This memo describes a search for the pressure at which AlB5N6 (Amm2) has a band gap of 1.89 eV, with a tolerance of 0.04 eV. The calculations use PBE in SIESTA. All crystal structures had been relaxed with rev-vdW-DF2 before the present calculations were made. Only the following settings can be evaluated: 0, 2, 4 and 8 GPa.

A first calculation at 0 GPa yields 2.34 eV. The opening run was placed at the end of the range and returned a value above the target. This leaves candidate settings on one side only. The run at 4 GPa follows and yields 1.88 eV. This satisfies the tolerance, and the search is concluded.